TaNbN2 (Cm): adjusting pressure to reach a required volume per atom

We seek the pressure for which the calculated volume per atom of TaNbN2 (Cm) equals 12.912 Å³ within 0.030 Å³. All runs use r2SCAN in VASP. Calculations are available only at the following settings: 0, 3, 6 and 12 GPa.

A first calculation at 0 GPa gives 13.062 Å³. The value so far is too high. Since pressure lowers the volume per atom, the next setting is 3 GPa, which gives 12.907 Å³. This agrees with the target of 12.912 Å³ to within the tolerance, which ends the search after two runs.